# Selection by shear modulus within a set of crystals of space group Cm

We look for a crystal among 12 crystals of space group Cm whose shear modulus is 150 GPa, to within 5 GPa. Each candidate is calculated in turn, using PET-MAD-S 1.6 in UPET 0.3.1. The candidates and their mean nearest-neighbour distances, known from earlier calculations, are shown in the table below.

| candidate | mean nearest-neighbour distance (Å) |
|---|---|
| Al3GaIn2N6 | 1.9400 |
| TaNb2W3C5 | 2.1664 |
| SiGe8Sn | 2.4557 |
| ZrHf5Al2N2 | 2.3645 |
| HfMo2N3 | 2.1739 |
| Cs2LiGaHF5 | 2.0967 |
| ZnCd2HgSe4 | 2.5579 |
| ZnCd3Se4 | 2.5647 |
| Ga3In3Sb5As | 2.6221 |
| Ca2Mg4As3N | 2.4804 |
| Ta4VCN4 | 2.1707 |
| Ga5SbAs3P | 2.4402 |

Among crystals of space group Cm, a larger mean nearest-neighbour distance mostly goes with a lower shear modulus. The search uses this rule to choose the next candidate. The calculation for Ta4VCN4 comes first. It yields 224 GPa. The target is lower than this result. A candidate with a larger mean nearest-neighbour distance is therefore chosen. Ga5SbAs3P, at 2.4402 Å, gives 40 GPa. Too low, so we move to a smaller mean nearest-neighbour distance. The candidate is HfMo2N3, at 2.1739 Å. The calculation yields 151 GPa. This crystal fulfils the target of 150 GPa. The search is complete.